## Search over strain along [0001] under uniaxial stress for the minimum direct gap of ZrSi3O8 (P3)

The question was at which strain along [0001] under uniaxial stress the minimum direct gap of ZrSi3O8 (P3) reached 5.55 eV, within 0.01 eV. It was answered with r2SCAN calculations in VASP 6.6.1. Runs were available for -0.8, 0, +0.8 and +1.6 %, and only for these.

At +0.8 %, the starting point, the result was 5.62 eV. Since the result was too high and a single run gave no direction, a second run followed at +1.6 %. The result was 5.55 eV. With this the target of 5.55 eV was met within the tolerance, and the search stopped.